We look for the share of F replaced by H that brings the onset of strong absorption of CaF2 (fluorite) to 5.13 eV within 0.08 eV, using PBEsol in VASP 6.6.1. Runs are possible at 0, 37.5, 50 and 87.5 %, and at no other setting.

We begin with 87.5 %. The result is 3.61 eV.
We start at the end of the available settings, and the value comes out too low. The remaining settings all lie on one side, so we take 50 % next and find 4.93 eV.
That moves toward the target but falls short, so the next run is at 37.5 %, which yields 5.13 eV.
With this run the target 5.13 eV is met within the tolerance. The search is complete after three runs.